Finding the share of Fe replaced by Ru at which FeCoNi2 (R3m) reaches a given volume per atom

We want to find the share of Fe replaced by Ru that brings the volume per atom of FeCoNi2 (R3m) to 10.89 Å³, with a tolerance of 0.06 Å³, using PBEsol calculations in VASP. The setting cannot be varied freely here, because results can be obtained at 0, 33.3, 66.7 and 100 % and at no other values.

The first run, at 33.3 %, gives 10.70 Å³. The result falls short of the target. To learn which way to go, we add a run at 0 %, which yields 10.55 Å³.

Drawing a straight line through the last two results, we expect the target near 75 %. We therefore run at 66.7 %, the closest setting available, and obtain 11.01 Å³. No available setting meets the tolerance. The target of 10.89 Å³ lies between the results for the neighbouring settings 33.3 % and 66.7 %, but both miss it by too much. Of the two, 66.7 % comes closest, giving 11.01 Å³, and a straight-line interpolation between them places the target at about 54 %.